The aim is to find the strain along the line at right angles to a shortest lattice vector under uniaxial stress at which MoSeS (single layer) has a minimum direct gap of 2.42 eV, within 0.01 eV. Method: HSE06@PBE in GPAW. Before these calculations, each structure was relaxed with PBEsol. Calculations can be done at -1.5, -0.75, 0, +0.75 and +1.5 % and at no other setting.

First run: 0 %, result 2.34 eV.

The result is too low, and a single run cannot tell which way to move. At -1.5 % it is 2.42 eV. This meets the target of 2.42 eV within the tolerance, and the search ends after two runs.